**Search among crystals of space group P4/mmm that contain palladium for a crystal with a prescribed shear modulus**

The aim was to identify, among 9 crystals of space group P4/mmm that contain palladium, a crystal whose shear modulus is 17.91 GPa to within 2.00 GPa, with each candidate calculated in turn by SevenNet-l3i5 in SevenNet.

Table entries below give the formation energy of each candidate as known from earlier calculations.

\begin{tabular}{lr}
\hline
candidate & formation energy (eV/atom) \\
\hline
CoNi6Pd & 0.028 \\
Cu6PdRuN2 & 0.330 \\
Fe7Pd6Pt & -0.126 \\
Cu6PdSn & -0.028 \\
In2Pd & -0.363 \\
Co5Pd & -0.012 \\
Cr6PdRuN2 & -0.282 \\
Mn2CoPd & -0.159 \\
Ho2ZnPd & -0.654 \\
\hline
\end{tabular}

Since earlier results for crystals of space group P4/mmm that contain palladium show that a higher formation energy mostly goes with a higher shear modulus, the candidates are chosen with this in mind.

The first candidate is Mn2CoPd, with a calculated shear modulus of 61.68 GPa. The value lies above the target, and the next candidate, Ho2ZnPd, has a lower formation energy of -0.654 eV/atom. It yields 19.09 GPa. As this value agrees with 17.91 GPa within the tolerance, this is the crystal sought, and the search ends here.